We look among 15 crystals of space group Pmn2_1 that contain oxygen for an effective hole mass of 2.836 mₑ within 0.070 mₑ, calculating one candidate after another with PBE in VASP 6.6.1.

The table lists the minimum direct gap of every candidate, as known from earlier calculations.

```
candidate,minimum direct gap (eV)
Li3BiO4,1.358
TiGeO4,1.556
Sc2SnPbO6,2.124
ZrGeO4,1.767
SnSiO4,1.709
SiGeO4,2.556
Sc2TiPbO6,2.314
TiSiO4,1.641
Li3AsO4,4.286
HfGeO4,1.855
Li3PO4,6.020
Sc2ZrPbO6,3.058
Sc2HfPbO6,3.146
Ca2SeSO6,4.347
Li3SbO4,2.730
```

The choice is guided by earlier results for crystals of space group Pmn2_1 that contain oxygen: a larger minimum direct gap mostly means a larger effective hole mass. First: Li3SbO4, giving 1.216 mₑ. Below the target, so a larger minimum direct gap is needed: Li3PO4, at 6.020 eV, gives 3.285 mₑ. Above the target, so a smaller minimum direct gap is needed: Ca2SeSO6, at 4.347 eV, gives 2.857 mₑ. This crystal is therefore the answer, found after three runs.